The task is to find, among 12 crystals of space group I4/mmm, a crystal whose effective electron mass is 0.544 mₑ within 0.010 mₑ. Calculations with PBEsol in Quantum ESPRESSO treat one candidate after another. Earlier calculations give the band gap of each candidate:

| candidate | band gap (eV) |
|---|---|
| Mg4CdO5 | 1.339 |
| Ta2PbBi2O9 | 1.911 |
| Zn2CdBr4F2 | 1.450 |
| Cs2AgAuCl6 | 0.442 |
| Ca2ZnCl2O2 | 1.932 |
| Sc2AlInN4 | 0.679 |
| Ba2SrCaZr4O12 | 3.222 |
| Na3Ca2Cl7 | 3.615 |
| Rb4SrMgZn2F12 | 4.689 |
| Rb3Ca2Cl7 | 4.907 |
| Li2SiN2 | 0.729 |
| Rb2MnF4 | 2.175 |

Among crystals of space group I4/mmm, a larger band gap has mostly gone with a larger effective electron mass in earlier results, and the search uses this. We begin with Rb2MnF4. Its effective electron mass comes out as 0.479 mₑ. This is too low, so a crystal with a larger band gap is next: Ba2SrCaZr4O12, with 3.222 eV. It gives 0.491 mₑ. To raise the result, we choose Na3Ca2Cl7, whose band gap of 3.615 eV is larger. The calculation gives 0.549 mₑ. This crystal is therefore the one sought, and the search ends after three runs.